Problem: at which biaxial strain in the (001) plane does the volume per atom of MgZnSnO4 (Imma) reach 11.82 Å³, within 0.01 Å³? I answer this with PBEsol calculations in VASP. I can only carry out calculations at 0, +1, +2 and +3 % and at no other setting.

Starting at 0 %, I get 11.74 Å³. The result is too low. I know that stretching a crystal usually gives it more volume, so the next setting is +2 %. It gives 11.89 Å³. A linear estimate from the last two runs puts the target at about +1.1 %. I use the nearest setting, +1 %, and obtain 11.82 Å³. This satisfies the tolerance, so no further run is needed.

For reference, here are all the runs described above, in the order they were carried out.

<table>
<tr><th>strain (%)</th><th>volume per atom (Å³)</th></tr>
<tr><td>0</td><td>11.74</td></tr>
<tr><td>2</td><td>11.89</td></tr>
<tr><td>1</td><td>11.82</td></tr>
</table>